Which biaxial strain in the (001) plane brings the minimum optical phonon frequency of Mg2ZnCl6 (C2/m) to 80.02 cm⁻¹? We accept anything within 0.40 cm⁻¹. To find out, we run PBE+D3(BJ) in VASP 6.6.1. The catch is that runs exist for -2, -1, 0, +1 and +2 % and for nothing in between.

The search begins at 0 %, which gives 84.43 cm⁻¹. The value is above the target. We do not yet know the direction, so the next run is at −1 %. That gives 86.95 cm⁻¹. Draw a straight line through the last two runs. It hits the target at about +1.8 %. The nearest setting we can use is +2 %, and it gives 79.92 cm⁻¹. This is close enough to 80.02 cm⁻¹. We are done, after three runs.